## Target density of GaN (wurtzite): search over the biaxial strain in the (0001) plane

The density of GaN (wurtzite) is to be brought to 5.73 g/cm³, within 0.02 g/cm³, by choosing the biaxial strain in the (0001) plane. Calculations use Tersoff in LAMMPS. Only the settings 0, +1.5, +3 and +4.5 % are available for calculation.

Starting at 0 %, the result is 6.11 g/cm³. The search has so far given a value that is too high. We used the fact that stretching a crystal usually lowers its density to choose the next setting. That setting is +3 %. The result is 5.87 g/cm³. From a straight line through the last two results, the target lies at about +4.7 %. The next run is at +4.5 % and gives 5.74 g/cm³. The deviation from 5.73 g/cm³ is within the tolerance. In total, the search took three runs.